## Selecting from crystals that contain tellurium a crystal of given transverse speed of sound

The question is which of 12 crystals that contain tellurium has a transverse speed of sound of 1.458 km/s, to within 0.030 km/s. The transverse speed of sound is calculated for one candidate at a time with UPET at the PET-OMat-S+D3(BJ) level.

Each candidate's mean atomic mass is known from the outset and appears in the table that follows.

\begin{tabular}{lrr}
\hline
candidate & structure & mean atomic mass (u) \\
\hline
Bi5As3Te6 & Pm & 145 \\
AlAgHg2Te4 & I-42m & 131 \\
Sb4Te3S3 & C2/m & 97 \\
CdHg4Te5 & I-4m2 & 155 \\
In2CuAsTe2 & I-4m2 & 104 \\
Hg4Te3Se & P-43m & 158 \\
Zn4Te3Se & P-43m & 90 \\
Zn2CdTe2Se & I-4m2 & 96 \\
AlGaCu2Te4 & I-4 & 92 \\
Mg4Te3Se & P3m1 & 70 \\
Hg5TeSe4 & I-4m2 & 145 \\
Cd6TeSe2S3 & P31m & 88 \\
\hline
\end{tabular}

Among crystals that contain tellurium, a higher mean atomic mass has generally gone together with a lower transverse speed of sound in earlier results. The search makes use of this.

For Mg4Te3Se, the first crystal calculated, the transverse speed of sound is 1.704 km/s. Being too high, the result points towards a higher mean atomic mass. The choice falls on Sb4Te3S3 (97 u), which gives 1.784 km/s. That Sb4Te3S3 moves the result away from the target indicates that the mean atomic mass is only a partial guide. The search is continued. Being too high, the result points towards a higher mean atomic mass. The choice falls on AlAgHg2Te4 (131 u), which gives 1.441 km/s. This crystal therefore meets the requirement, and the search is complete.